## Matching a desired static permittivity within crystals of space group I4/m

Among 9 crystals of space group I4/m, we look for one with a static permittivity of 29.7 within 2.0. The static permittivity is calculated for one candidate at a time with PBEsol in VASP 6.6.1.

For each candidate, the band gap has been calculated before. These values are summarised in the table that follows.

```json
[
  {"candidate": "Sr2ZrTiO6", "band gap (eV)": 2.7},
  {"candidate": "Sr2TaInO6", "band gap (eV)": 4.2},
  {"candidate": "Sr2ZrSnO6", "band gap (eV)": 4.1},
  {"candidate": "Sr2ZnMoO6", "band gap (eV)": 2.2},
  {"candidate": "Sr2MgMoO6", "band gap (eV)": 2.2},
  {"candidate": "Sr2TiSnO6", "band gap (eV)": 3.0},
  {"candidate": "Ba2HfPbO6", "band gap (eV)": 2.2},
  {"candidate": "Sr2ScVO6", "band gap (eV)": 1.4},
  {"candidate": "Sr2HfSnO6", "band gap (eV)": 4.1}
]
```

We rely on a trend found in earlier results for crystals of space group I4/m. A larger band gap there mostly comes with a lower static permittivity. This trend informs which candidate to try.

For Sr2TaInO6, the first candidate, the static permittivity is 27.3. This result is too low, so the next candidate should have a smaller band gap. It is Sr2ZrSnO6, with a band gap of 4.1 eV, and gives 25.9. Against expectation, the result for Sr2ZrSnO6 is further from the target. The band gap gives only a rough guide. Since the value is too low, Sr2TiSnO6 is taken next for its smaller band gap of 3.0 eV. The result is 30.8. The result agrees with the target of 29.7 within the tolerance. This crystal is the one looked for.